Finding the strain along [010] under uniaxial stress that gives W3MoSe6S2 (Pm) a chosen density

This section searches for the strain along [010] under uniaxial stress that brings the density of W3MoSe6S2 (Pm) to 8.736 g/cm³, to within 0.020 g/cm³, using GFN1-xTB calculations in tblite 0.8.0. Only the settings 0, +1.5, +3 and +4.5 % are available for runs.

The first run, at 0 %, gives 8.873 g/cm³. It is known that stretching a crystal usually lowers its density. As the value obtained so far is too high, the search moves to +1.5 %, and the result there is 8.776 g/cm³. That step was in the right direction but too small, and the next run is at +3 %. It yields 8.684 g/cm³. The search ends without a match. The target, 8.736 g/cm³, lies between the results of the neighbouring settings +1.5 % and +3 %, and both miss it by more than the tolerance. The nearest is +1.5 % at 8.776 g/cm³, and linear interpolation places the target near +2.2 %.